Selecting one of the crystals of space group R3m that contain germanium by its mean nearest-neighbour distance

Target: a mean nearest-neighbour distance of 2.4110 Å ± 0.0100 Å. Candidates: 14 crystals of space group R3m that contain germanium. Method: LDA, the unnamed code, one candidate per run. The candidates with their known mean atomic mass are as follows.

| candidate | mean atomic mass (u) |
|---|---|
| Nb3Ge2Sn2C3 | 69.7 |
| Hf3Ge2Sn2C3 | 95.4 |
| SiGe | 50.4 |
| Si3Ge2Sn2C3 | 50.3 |
| Ge3Sn | 84.1 |
| LaMnCoGe | 81.4 |
| SiGe2C | 46.3 |
| Si7Ge7SnC | 52.2 |
| La4Mn7CoGe4 | 80.6 |
| GeTe | 100.1 |
| Ge2Sn2Pb3C3 | 104.0 |
| La4Mn3Co5Ge4 | 81.6 |
| Si3Ge3Sn2C2 | 56.4 |
| Si2GeSn | 61.9 |

Earlier results for crystals of space group R3m that contain germanium show that those with a higher mean atomic mass mostly have a larger mean nearest-neighbour distance. This guides the choice of candidates.

The calculation of Nb3Ge2Sn2C3, as first candidate, yields 2.2428 Å. Below target. Next: La4Mn3Co5Ge4, higher mean atomic mass (81.6 u). Result: 2.4140 Å. This crystal meets the target of 2.4110 Å, which concludes the search after two runs.